Problem: find the shear strain between [110] and [001] for which the calculated minimum direct gap of SiC (zinc blende) lies within 0.008 eV of 4.405 eV. Method: PBEsol, in the unnamed code. Only the following settings are available for runs: 0, +0.75, +1.5 and +2.25 %.

The run at 0 % comes first and gives 4.454 eV. The result at the extreme setting exceeds the target, which leaves settings on a single side. Of these, +1.5 % is the next to run, and it returns 4.352 eV.

A straight line through the last two runs reaches the target at about +0.72 %. The nearest available setting is +0.75 %, which gives 4.404 eV. This result is close enough to the target of 4.405 eV, and we stop here after three runs.

The following table gathers each run mentioned above, arranged in the order in which it was made.

```
strain (%)  minimum direct gap (eV)
0                             4.454
1.5                           4.352
0.75                          4.404
```